Here is how I looked for the pressure that brings the mean nearest-neighbour distance of ZrPtGe (half-Heusler) to 2.6385 Å, within 0.0030 Å. All runs used PET-OMAD-S in UPET 0.3.1. The setup allows runs at 0, 3, 6 and 12 GPa, but not at any other setting.

First I tried 0 GPa and got 2.6556 Å. With the current value too high, and given that pressure usually brings the atoms closer together, the sensible next step was 3 GPa. It produced 2.6387 Å. Since that falls inside the tolerance, no further runs were needed. In total it took two runs.